A search is made among 13 crystals of four elements for an effective hole mass of 0.405 mₑ, within 0.040 mₑ. One candidate at a time is calculated, with PBEsol in GPAW 26.7.0. Relaxation of the structures was done earlier, with r2SCAN, a different method.

Values of minimum direct gap from earlier calculations are given for each candidate in the table below.

| candidate | minimum direct gap (eV) |
|---|---|
| BaZr2PbO6 (Cmcm) | 3.14 |
| ZnCdSeS (Pm) | 0.81 |
| BeAg2SnS4 (I-4) | 0.90 |
| NbPb2BiO6 (I4/m) | 1.55 |
| GaBSbAs (R3m) | 0.86 |
| Zn3CdSe3S (R3m) | 1.03 |
| Al3SbAsP (P3m1) | 0.65 |
| TaPb2BiO6 (Pmm2) | 1.63 |
| Be2SiSnP4 (I-4) | 1.23 |
| ScCuSeS (Pmm2) | 1.57 |
| SnPbBr2F2 (P4mm) | 2.13 |
| MgPb4Se2S3 (Cm) | 1.03 |
| B3SbAsP (P3m1) | 1.53 |

Among crystals of four elements, a larger minimum direct gap has mostly gone with a larger effective hole mass in earlier results. The choice is guided by this.

The search starts with MgPb4Se2S3, for which an effective hole mass of 0.211 mₑ is obtained.

Since the last value falls short of the target, a candidate with a larger minimum direct gap is chosen. Be2SiSnP4 (1.23 eV) gives 0.257 mₑ.

The last two results, joined by a straight line, point to a minimum direct gap of about 1.87 eV. Nearest among those left is TaPb2BiO6 (1.63 eV), which gives 1.304 mₑ.

A linear estimate from the last two results places the target near a minimum direct gap of 1.29 eV. The closest remaining candidate, B3SbAsP at 1.53 eV, gives 0.248 mₑ.

The result is too low, so a crystal with a larger minimum direct gap is taken next: ScCuSeS, with 1.57 eV. It gives 1.135 mₑ.

Since the last value exceeds the target, a candidate with a smaller minimum direct gap is chosen. NbPb2BiO6 (1.55 eV) gives 0.408 mₑ.

The crystal sought has been found.